Problem: which of 13 crystals of 5 elements has a band gap of 1.0 eV, within 0.1 eV? We calculate the band gap one candidate at a time, with PBE in VASP 6.6.1.

The following table lists the mean atomic mass of each candidate, which is known beforehand.

\begin{tabular}{lrr}
\hline
candidate & structure & mean atomic mass (u) \\
\hline
CoPtRuMoSi8 & P2/m & 56.3 \\
SrCaHfTiO6 & F-43m & 45.0 \\
BaSrDyNbO6 & F-43m & 57.6 \\
ZrTiSiSnO8 & I-4m2 & 34.5 \\
SrCaHfRuO6 & F-43m & 50.3 \\
ScAlGaBN4 & Aem2 & 26.1 \\
BaSrZrPbO6 & Pmmm & 61.9 \\
In2Au2SbAs2P & Pmm2 & 115.8 \\
Na4SiGeS5O & Cm & 30.7 \\
Cs2SnI3Br2Cl & Fmm2 & 106.7 \\
Al4NiPtIrRu & Pmmm & 81.9 \\
BaZr2TiPb2O9 & P3m1 & 61.7 \\
HfSi2PbN4O2 & P1 & 53.0 \\
\hline
\end{tabular}

Earlier results give us a guide for crystals of 5 elements. In them, the mean atomic mass and the band gap mostly move in opposite directions. So a higher mean atomic mass points to a smaller band gap.

Step 1: calculate SrCaHfTiO6. The result is 2.5 eV. We are above the target. We therefore move to a higher mean atomic mass. The candidate Al4NiPtIrRu has 81.9 u and gives 0.0 eV. From the last two points, a straight line predicts a mean atomic mass of roughly 67.1 u. The nearest remaining crystal is BaSrZrPbO6, with 61.9 u. It yields 1.4 eV. Step one is to fix the range. By the search rule and the results so far, the mean atomic mass of the wanted crystal lies between 61.9 u and 81.9 u. Step two is to compare the untried candidates with this range. No candidate falls within it. The closest result stays with BaSrZrPbO6, at 1.4 eV.